Exercise: which of 14 films with (11-20) faces has an ionisation energy of 4.82 eV, within 0.10 eV? The ionisation energy is calculated one candidate at a time with HSE06@PBE in GPAW 26.7.0. The geometries used here come from an earlier relaxation with PBEsol. Values of band gap for the candidates, known from earlier calculations, are given in the table.

```
candidate	crystal structure	film	band gap (eV)
GaAs(11-20)	wurtzite	6.0 Å	1.4
CdHgS2(11-20)	P3m1	6.2 Å	2.5
ZnTe(11-20)	wurtzite	12.8 Å	2.7
GaAlAs2(11-20)	P3m1	6.0 Å	1.5
SiGe(11-20)	wurtzite	5.9 Å, H-capped	2.8
Ga2AsP(11-20)	R3m	5.9 Å	0.9
Al2AsP(11-20)	R3m	11.8 Å	1.8
Li4NCl(11-20)	R-3m	3.6 Å	1.9
KSr2AsI2(11-20)	P-6m2	6.7 Å	0.8
BaSrPI(11-20)	R3m	6.9 Å	1.4
CaMg2Bi2(11-20)	P-3m1	4.7 Å	1.7
CaPbS2(11-20)	R-3m	6.1 Å	1.0
ZnCdSe2(11-20)	R3m	10.3 Å	2.3
LiAlO2(11-20)	R-3m	5.6 Å	5.1
```

Among films with (11-20) faces, a larger band gap mostly goes with a higher ionisation energy, according to earlier results. The search uses this rule.

A first calculation, for KSr2AsI2(11-20), yields an ionisation energy of 2.97 eV. This is too low, so a crystal with a larger band gap is tried next: CdHgS2(11-20), whose band gap is 2.5 eV. It gives 6.54 eV. Linear estimate from the last two points: a band gap of about 1.7 eV. The closest remaining candidate is CaMg2Bi2(11-20), at 1.7 eV, which gives 4.76 eV. This crystal is the one sought, and the search ends.